Which strain along [010] under uniaxial stress brings SnICl (Pnma) to the desired band gap

Using rev-vdW-DF2 in VASP, I searched for the strain along [010] under uniaxial stress at which the band gap of SnICl (Pnma) equals 2.27 eV, within a tolerance of 0.01 eV. Runs are possible only at the following settings: -1, -0.5, 0, +0.5 and +1 %.

The first run, at -0.5 %, gave 2.34 eV. This value is too high. As one run does not show which way to go, I tried 0 % next, which gave 2.32 eV. A linear estimate from the last two runs places the target at about +1.25 %. I ran the nearest available setting, +1 %, and obtained 2.28 eV. With this result the target is met within the tolerance, after three runs.